We look for the biaxial strain in the (001) plane at which SiC (Amm2) has a minimum optical phonon frequency of 182 cm⁻¹, within 1 cm⁻¹, and run PBEsol calculations in VASP to find it. The workflow accepts only 0, +1, +2 and +3 % as settings, so the answer has to come from this list.

We begin with 0 %, which gives 174 cm⁻¹.

We begin at the edge of the range and get a value that is too low. This leaves one direction open, so we continue with +1 % and obtain 179 cm⁻¹.

A straight line through the last two points meets the target at roughly +1.6 %. At +2 %, the nearest setting, we get 182 cm⁻¹.

This meets the target of 182 cm⁻¹ within the tolerance, which ends the search after three runs.